Among 15 crystals that contain calcium, we seek one with a formation energy of −3.69 eV/atom within 0.07 eV/atom. The formation energy is calculated for one candidate at a time with SevenNet-0 in SevenNet 0.13.0. The table below lists the previously known mean atomic mass of each candidate.

```
candidate,structure,mean atomic mass (u)
Ca2ZrTiO6,P4mm,31.52
CaAlAsO,P6_3mc,39.50
Ca3Ag3As2P,P-62m,69.41
CaZnO2,I4_1/amd,34.36
CaZn2O3,I4/mmm,36.47
Ba2CaIrO6,Fm-3m,60.30
CaZrAl2O6,R32,28.13
Ca3ZrHf2O9,P4/mmm,47.50
Ca4OF6,P4_2/nmc,26.39
Ca2TiNbO6,P4/mmm,31.69
Sr2CaO3,P-3m1,43.89
Ca2TiBiO6,Fm-3m,43.30
SrCa2Ti3O9,Amm2,30.36
Ca6SiGeO2,Imm2,37.32
SrCaRu2O6,Amm2,42.58
```

As earlier results for crystals that contain calcium show, candidates whose mean atomic mass is higher usually have a formation energy that is higher as well. The search is steered by this trend.

1. The first candidate is Ca6SiGeO2, with a calculated formation energy of −1.55 eV/atom.
2. The result being too high, the search proceeds to Ca4OF6, whose mean atomic mass of 26.39 u is lower. It returns −3.72 eV/atom.

Accordingly, this is the crystal in question, and the search ends here.